# The biaxial strain in the (100) plane at which Sb2Se3 (Pnma) reaches a given volume per atom

The target is a volume per atom of 27.063 Å³ for Sb2Se3 (Pnma), within 0.030 Å³. The setting to vary is the biaxial strain in the (100) plane. Each run uses r2SCAN+D3(BJ) in VASP 6.6.1. Runs are possible only at -2.25, -1.5, -0.75 and 0 %.

First run: -0.75 %. Result: 27.384 Å³. The result is too high. Recall that stretching a crystal usually gives it more volume. We therefore try -2.25 % and get 27.047 Å³. This is within the tolerance of the target value. We stop here after two runs. Between the runs, the value would be exactly 27.063 Å³ at about -2.179 %.